### Search over biaxial strain in the (0001) plane for a given strain normal to the plane in CrFeO3 (R-3)

For CrFeO3 (R-3), the biaxial strain in the (0001) plane that gives a strain normal to the plane of 2.052 %, within 0.200 %, is sought here with PET-OMat-S in UPET 0.3.1. The accessible settings are limited to -2, -1, +1 and +2 %, and no intermediate values can be run.

The first run, at -1 %, gives 0.933 %.

So far the result is too low, and a crystal that is stretched in a plane usually gets thinner across it. This points to -2 % as the next setting, which yields 1.926 %.

Here the result falls within the tolerance, which concludes the search.